**Search over biaxial strain in the (001) plane for a target minimum direct gap in Sr3HfSnO7 (I4mm)**

This entry records the search for the biaxial strain in the (001) plane at which the minimum direct gap of Sr3HfSnO7 (I4mm) reaches 3.28 eV, within 0.01 eV. Each run is a revPBE calculation performed in SIESTA. Relaxation of the crystal structures had been carried out beforehand with PBEsol. Calculations are available only at the following settings: 0, +0.75, +1.5 and +2.25 %.

Starting at 0 %, the value obtained is 3.44 eV. At the extreme setting used first, the value was too high. This leaves only the settings on one side to be tried. The run at +1.5 % gives 3.33 eV. A linear estimate based on the last two results places the target near +2.18 %. The closest setting that can be used is +2.25 %, and it yields 3.28 eV. This is close enough to the target of 3.28 eV to satisfy the tolerance. The search therefore ends, having required three runs.